The aim is to find, among 10 crystals that contain gallium, a crystal whose formation energy is -0.2415 eV/atom to within 0.0400 eV/atom. Each candidate is calculated in turn with rVV10 using the unnamed plane-wave code.

The mean atomic mass is already known for every candidate and is listed below.

```
candidate,structure,mean atomic mass (u)
GaGeTe3,P-31m,105.0
GaTlSeS,P-6m2,96.3
Ga3GeSbS7,P3m1,52.3
AlGa2Tl3Se3S3,Cm,92.7
Ga2Ge2Se5,P-3m1,75.5
Ga3GeBiTe7,P3m1,115.3
Ga2Fe2O5,P-3m1,36.8
AlGaS2Br2,Pmm2,53.4
Ga3GeSbSe7,P3m1,79.7
MgGa2Se4,R-3m,68.5
```

In earlier results for crystals that contain gallium, those with a higher mean atomic mass have mostly had a higher formation energy as well, and this guides the choice here.

First up is AlGa2Tl3Se3S3, with a result of -0.4020 eV/atom.

That is too low, so the next candidate should have a mean atomic mass that is higher: GaGeTe3, with 105.0 u. It gives -0.0917 eV/atom.

The last two results, joined by a straight line, suggest a mean atomic mass of about 99.1 u. That makes GaTlSeS the next choice, with 96.3 u, and it returns -0.3533 eV/atom.

Going by the results so far and the rule that guided the search, the crystal we want should have a mean atomic mass somewhere between 96.3 u and 105.0 u, but none of the candidates still untried falls in that range. The closest result came from GaTlSeS, at -0.3533 eV/atom, so this is where the search ends after three runs.